The aim is to find, among 14 crystals of four elements, a crystal whose formation energy is -2.0608 eV/atom within 0.1000 eV/atom. We use PBEsol in ABINIT and calculate one candidate at a time. The mean nearest-neighbour distance of each candidate is known from previous calculations and is given in the table.

```
candidate   structure  mean nearest-neighbour distance (Å)
Li3AlGa2O6       C2/m                               1.9822
Sr2HfPbO6      P4/mmm                               2.2267
InAu2HgSn       P-6m2                               2.7967
Zr2SiGeO8          Pm                               1.8999
HfSnPb2O6        I4mm                               2.1415
Al2GaInN4          Pm                               1.9300
Cs2ScAgCl6     P4/mmm                               2.6885
Sr2AlSbO6       Fm-3m                               2.0817
LuScInN3         I4mm                               2.2622
HfTiGe2O8        C2/m                               1.9248
K2TeBrF6        Fm-3m                               2.4194
Mg2ZnCdSe4       P3m1                               2.5291
TiPbSO2          P4mm                               2.1345
GaIn2Sb2P        P3m1                               2.6087
```

Among crystals of four elements, a larger mean nearest-neighbour distance has in earlier results mostly gone with a higher formation energy, and we use this to pick the next candidate.

1. The search begins with Li3AlGa2O6. Its calculated formation energy is -2.2958 eV/atom.
2. Too low, so we pick a larger mean nearest-neighbour distance. For Sr2AlSbO6, with 2.0817 Å, we get -2.5971 eV/atom.
3. With Sr2AlSbO6, we moved away from the target, which the rule of thumb did not predict. The mean nearest-neighbour distance alone does not decide the outcome. The search continues. We need a higher value, so we choose LuScInN3 with its larger mean nearest-neighbour distance of 2.2622 Å. It gives -1.2739 eV/atom.
4. Linear estimation from the last two results points to a mean nearest-neighbour distance of about 2.1549 Å. Next is HfSnPb2O6, closest at 2.1415 Å, giving -2.0233 eV/atom.

So this is the crystal that matches the target of -2.0608 eV/atom, and the search ends.